### Screening crystals that contain arsenic for a given band gap

The aim is to find, among 11 crystals that contain arsenic, one whose band gap equals 0.225 eV within 0.030 eV. Candidates are calculated one at a time with PBE+D3(BJ), using GPAW 26.7.0. Prior to these calculations, the structures were relaxed with PBE. Below, each candidate is listed with its known mean atomic mass.

| candidate | structure | mean atomic mass (u) |
|---|---|---|
| Ga6As5P | Cm | 68.7 |
| Al2Ga4As3P2N | C2 | 52.8 |
| Ga2In3As2P3 | Cm | 72.7 |
| Cu4AgAs3S4 | Pm | 59.6 |
| AlGaSbAs | P3m1 | 73.3 |
| Al3Ga3Bi2SbAs3 | Cm | 87.9 |
| CuAgAs2S2 | Pmn2_1 | 64.2 |
| AlGa3As3P | Cm | 61.5 |
| In2AsP | P-4m2 | 83.9 |
| GaAlAs2 | Ima2 | 61.6 |
| Al2Ga3As3P2 | Imm2 | 55.0 |

For crystals that contain arsenic, earlier results indicate that the band gap is mostly smaller where the mean atomic mass is higher. This trend guides the search. The calculation begins with In2AsP and yields 0.000 eV. This is below the target, so a crystal with a lower mean atomic mass is next: AlGaSbAs, with 73.3 u. It gives 0.000 eV. Being below the target, the result calls for a lower mean atomic mass. The next candidate, Ga6As5P at 68.7 u, gives 0.429 eV. Drawing a straight line through the last two points gives a mean atomic mass of about 70.9 u for the target. Ga2In3As2P3, with 72.7 u, is the nearest of those left and gives 0.240 eV. It is the crystal that was looked for, and the search ends here.